I want to find which of 12 crystals that contain indium has a minimum direct gap of 1.988 eV, within 0.100 eV. I calculate the minimum direct gap one candidate at a time with PBE in Quantum ESPRESSO. For each candidate the table gives the known mean atomic mass.

```
candidate,structure,mean atomic mass (u)
GaIn2N3,Cc,56.90
AlGa3InN5,Cm,42.10
NaSrIn3P4,P-43m,64.33
YGa2InO6,Cm,43.92
AlGaIn2S6,P-6m2,51.87
InBO3,R-3c,34.73
Ga3In2P5,Cm,59.37
Al6InAs6P,Imm2,54.09
Al3InO6,R-3,29.18
ScAl2InO6,P2_1/c,30.97
KSrIn3P4,P-43m,66.12
AlIn5N6,R3,57.09
```

Earlier results for crystals that contain indium show that those with a higher mean atomic mass mostly have a smaller minimum direct gap. I use this to guide the choice.

For NaSrIn3P4, the first candidate, I get 0.286 eV. The result is too low. Next is YGa2InO6, whose mean atomic mass is lower at 43.92 u, and it gives 1.994 eV. This is the crystal I was looking for.